We search 9 crystals of space group P-4m2 for a mean nearest-neighbour distance of 2.39 Å, within 0.01 Å, calculating one candidate at a time with r2SCAN in the unnamed plane-wave code.

The mean atomic mass is already known for every candidate and is listed below:

```
candidate  mean atomic mass (u)
Al2GaInP4                 45.30
Hg4Te3Se                 158.02
Ge3Sn                     84.15
Cd2TeSe                  107.85
Zn2TeSe                   84.33
SiGe3                     61.49
NiCuO2                    38.56
Al2W5Mo                  133.64
Hg2TeSe                  151.94
```

Since earlier results for crystals of space group P-4m2 show that a higher mean atomic mass mostly comes with a larger mean nearest-neighbour distance, we choose the next candidate with this in mind.

For the first candidate, SiGe3, the calculation gives 2.42 Å. Since the result is above the target, we turn to a crystal with a lower mean atomic mass, namely Al2GaInP4 (45.30 u). It gives 2.40 Å. This crystal satisfies the target of 2.39 Å, which ends the search.